**Finding the right minimum direct gap among crystals that contain zinc**

Which of 10 crystals that contain zinc has a minimum direct gap of 1.43 eV, to within 0.09 eV? To find out, the minimum direct gap is calculated for one candidate at a time with r2SCAN+SOC in the unnamed code. The structures used here come from an earlier relaxation with PBEsol, a different method from the one used for the values. For every candidate, the mean atomic mass is known in advance:

```
candidate         mean atomic mass (u)
ZnGeO3 (R-3)                        37
Mg2Zn2CdS5 (R3m)                    45
ZnCdTe2 (R3m)                      108
ZnCdSe2 (P3m1)                      84
MgZnAsF (P3m1)                      46
Zn3HgTe3S (Pmm2)                   101
Mg3Zn2HgO6 (C2)                     42
ZnSnO3 (R-3)                        46
ZnCdSe2 (R3m)                       84
ZnSiO3 (R-3)                        28
```

Among crystals that contain zinc, a higher mean atomic mass has usually gone together with a smaller minimum direct gap. That pattern steers the search.

1. The search opens with ZnCdTe2, and the result is 1.03 eV.
2. The last result is too low. Going to a lower mean atomic mass means ZnCdSe2 (P3m1), with 84 u, and its result is 1.18 eV.
3. A straight line through the last two points suggests a mean atomic mass near 44 u. Of those left, Mg2Zn2CdS5 (45 u) comes closest, and yields 2.34 eV.
4. The last result is too high. Going to a higher mean atomic mass means MgZnAsF, with 46 u, and its result is 1.49 eV.

This crystal is the one the search set out to find.